# BaSrTi2O6 (Pmm2): the biaxial strain in the (001) plane that gives a chosen mean nearest-neighbour distance

At which biaxial strain in the (001) plane does the mean nearest-neighbour distance of BaSrTi2O6 (Pmm2) reach 2.0476 Å, within 0.0040 Å? Calculations with PBEsol in the unnamed code answer this. Calculations can be done at -2.4, -1.2, +1.2 and +2.4 % and at no other setting.

Starting at +2.4 %, the result is 2.0671 Å. It is known that stretching a crystal usually moves its atoms apart. With the current value too high, the search continues at -1.2 %, which yields 2.0547 Å.

By a linear estimate from the last two runs, the target lies at about -3.3 %. The next run is at -2.4 %, the nearest available setting, and gives 2.0368 Å. No available setting meets the target. The target of 2.0476 Å falls between the results of the neighbours -2.4 % and -1.2 %, neither of which is close enough, and the nearer one is -1.2 % at 2.0547 Å. Linear interpolation places the target at about -1.7 %.